## A search for a target lattice parameter a of Hf (hcp) by adjusting the share of Hf replaced by Ti

The question here is which share of Hf replaced by Ti brings the lattice parameter a of Hf (hcp) to 3.1507 Å within 0.0100 Å. It is answered with PET-MAD-S 1.6 calculations in UPET 0.3.1. At settings other than 0, 25, 50, 75 and 100 %, no runs could be done.

A first run at 100 % results in 2.9306 Å.

With the first run at the limit of the range and its value too low, only the settings on the far side were left to try. 50 % came next and gave 3.0931 Å.

A linear estimate based on the last two runs points to about 32 %. We therefore run at 25 %, the closest available setting, and obtain 3.1489 Å.

This is within the tolerance, so the search ended after three runs.